For PdGe (Pnma), the share of Ge replaced by Si giving a lattice parameter b of 3.505 Å, to within 0.007 Å, was sought through a series of calculations with PET-OMAD-S in UPET. At no setting other than 0, 25, 50, 75 and 100 % was a run possible.

The run at 50 % came first and gave 3.486 Å.

The result was too low, and by itself it could not show the direction to take. A run at 25 % followed and gave 3.506 Å.

This was within the tolerance, and the search ended.

Interpolated between the runs, 3.505 Å itself would have been obtained at about 26.2 %.